We want a crystal with a substitution energy of -0.914 eV, to within 0.200 eV, from a list of 10 chlorine-doped crystals. The calculations, with r2SCAN in the unnamed plane-wave code, go one candidate at a time.

The starting point is the distance to the site's neighbours of each candidate, which earlier calculations have already supplied:

| candidate | crystal structure | defect | mean distance to neighbours (Å) |
|---|---|---|---|
| MnO | R-3m | Cl-doped, cell of 28 atoms | 2.49 |
| Zr2W2C3 | R3m | Cl-doped, cell of 28 atoms | 2.55 |
| PdTe | NiAs type | Cl-doped, cell of 32 atoms | 2.90 |
| Ti4TaAl2C3 | R3m | Cl-doped, cell of 40 atoms | 2.29 |
| ThGeTe | I4/mmm | Cl-doped, cell of 30 atoms | 3.51 |
| Ag2HgSnSe2S2 | C2 | Cl-doped, cell of 32 atoms | 3.03 |
| Ca3SiO5 | R3m | Cl-doped, cell of 27 atoms | 2.58 |
| MgCu2SiSe4 | Pmn2_1 | Cl-doped, cell of 32 atoms | 2.59 |
| Sn3PbTe4 | Cmmm | Cl-doped, cell of 32 atoms | 3.23 |
| HfTiSe2S2 | – | Cl-doped, sheet, cell of 36 atoms | 2.67 |

Earlier results for chlorine-doped crystals show that those with a larger distance to the site's neighbours mostly have a lower substitution energy. This trend guides the choice among the candidates.

1. For Cl-doped Ag2HgSnSe2S2, tried first, the substitution energy is -0.044 eV.
2. The last result lies above the target, which calls for a larger distance to the site's neighbours. The candidate Cl-doped Sn3PbTe4, at 3.23 Å, yields -0.179 eV.
3. To bring the value down toward the target, we take Cl-doped ThGeTe, with a larger distance to the site's neighbours of 3.51 Å. Its result is -0.934 eV.

With this, the target of -0.914 eV is met within the tolerance, and the search among the crystals is over.